**Finding the thickness of a film with (010) faces that gives TiSi (Pnma) a chosen mean nearest-neighbour distance**

This section searches for the thickness of a film with (010) faces that brings the mean nearest-neighbour distance of TiSi (Pnma) to 2.4422 Å, to within 0.0004 Å, using PBEsol calculations in the unnamed code. Runs are possible at 5.4, 7.2, 9.1 and 10.9 Å, and not at any setting in between.

The search starts at 10.9 Å, with a result of 2.4432 Å. The first run used a setting at one end of the available range, and its result was too high. Only settings on one side of it remain, so the next run uses 9.1 Å, which gives 2.4423 Å. The target, 2.4422 Å, is reached within the tolerance, so the search ends.